The question addressed here is which biaxial strain in the (001) plane yields a band gap of 1.18 eV for SiGeSn2O8 (Pm), within 0.01 eV. It is answered by PBE calculations in VASP 6.6.1. The set of settings for which runs are possible is limited to 0, +0.5, +1 and +1.5 %.

Starting at +1.5 %, the calculation yields 1.01 eV. Since the value at the extreme setting used first was too low, the search was continued on the only remaining side, with +1 %. A value of 1.07 eV was obtained. Assuming a linear dependence between the last two points, the target would be reached at about +0.08 %. At 0 %, the nearest setting available, 1.18 eV is obtained. This result meets the target within the tolerance. The search was accordingly concluded, three runs having been made in all.